This search looks for a shear modulus of 42.0 GPa, within 2.0 GPa, among 11 crystals that contain nickel. Each candidate is calculated in turn with MACE-MPA-0 in MACE 0.3.16.

The following table lists the volume per atom of every candidate from earlier calculations.

| candidate | structure | volume per atom (Å³) |
|---|---|---|
| Al4Ni3Pt | Cmmm | 12.7 |
| Al7Co2Ni2Cu4 | P3m1 | 14.1 |
| NiPtSi | P-62m | 13.3 |
| Al2Ni2CuAg5 | Pm | 15.6 |
| Ni3RuSiGe3 | Pm | 13.7 |
| InNiSb | half-Heusler | 20.9 |
| Ni7Au | Fm-3m | 11.8 |
| CoNi2PtSi4 | Pm | 12.8 |
| TaNiWMo | F-43m | 15.2 |
| MnFeCo3Ni3 | R-3m | 11.3 |
| Fe9NiPd2 | P4/mmm | 12.6 |

In earlier results for crystals that contain nickel, a larger volume per atom usually accompanies a lower shear modulus. Candidates are chosen with this in mind.

1. Al2Ni2CuAg5 is calculated first. The result is 30.7 GPa.
2. The value lies below the target, so we move to a smaller volume per atom. Al7Co2Ni2Cu4 has 14.1 Å³ and gives 48.9 GPa.
3. A straight line through the last two results puts the target at a volume per atom of about 14.7 Å³. Among the remaining candidates, TaNiWMo comes nearest, at 15.2 Å³. It gives 43.2 GPa.

The search is complete after three runs, as this crystal meets the target within the tolerance.